### Finding the strain along [1-100] under uniaxial stress that gives MgHgTeSe (R3m) a chosen volume per atom

At what strain along [1-100] under uniaxial stress does the volume per atom of MgHgTeSe (R3m) reach 31.96 Å³, within 0.03 Å³? Calculations with MACE-MPA-0 in MACE answer this. Calculations can be done for -4.5, -3, -1.5 and 0 % and for no other setting.

We start at -4.5 % and get 31.76 Å³. The value so far is too low. Since stretching a crystal usually gives it more volume, the next setting is -1.5 %. It gives 32.13 Å³.

A straight line through the last two runs reaches the target near -2.9 %. The nearest available setting is -3 %, which gives 31.94 Å³. The target is 31.96 Å³, and this result lies within the tolerance. We stop here.